**TaSnTe4 (single layer): maximum zone-centre phonon frequency without LO shift as controlled by biaxial strain in its plane**

The aim is to find the biaxial strain in its plane at which TaSnTe4 (single layer) has a maximum zone-centre phonon frequency without LO shift of 173.4 cm⁻¹ (tolerance 0.6 cm⁻¹). Calculations were run with PBEsol in the unnamed plane-wave code. The available settings are limited to 0, +1, +2 and +3 %.

Starting at +3 %, the value obtained is 168.9 cm⁻¹. An undershoot at the very first run, which used the outermost setting, leaves a single direction open. Moving one step in that direction, to +2 %, gives 173.4 cm⁻¹. As this is close enough to the target of 173.4 cm⁻¹, no further runs were needed.